Which of 15 crystals of space group I-4m2 has a transverse speed of sound of 3.4 km/s, within 0.1 km/s? To answer this, we calculate the transverse speed of sound with PET-OMAD-S in UPET 0.3.1, one candidate at a time.

The following table lists the candidates together with their mean atomic mass, which is already known.

| candidate | mean atomic mass (u) |
|---|---|
| BeCd2Te2S | 86.8 |
| MgHg2SeS2 | 94.8 |
| Si2GeSnC2 | 45.3 |
| Ge4SnPb | 102.7 |
| Al3Ga2In2Sb7 | 93.0 |
| In3As2N | 84.7 |
| In2BP3 | 55.6 |
| NbGeO4 | 38.3 |
| Al2GaAs3 | 58.1 |
| Zr2Al3Ga3 | 59.1 |
| AlIn2SbP2 | 73.4 |
| Zn5Te2SeS2 | 72.5 |
| BaMgAl3 | 48.5 |
| Al2GaAsP2 | 43.4 |
| AlGa2SbAs2 | 73.0 |

Among crystals of space group I-4m2, earlier results show a general pattern: where the mean atomic mass is higher, the transverse speed of sound is mostly lower. This helps guide the search. The first candidate is BeCd2Te2S, with a transverse speed of sound of 2.0 km/s. That is too low, so the next candidate should have a lower mean atomic mass: Al2GaAsP2, at 43.4 u. It gives 3.4 km/s. This matches the target within the tolerance, so this crystal is the one we were looking for.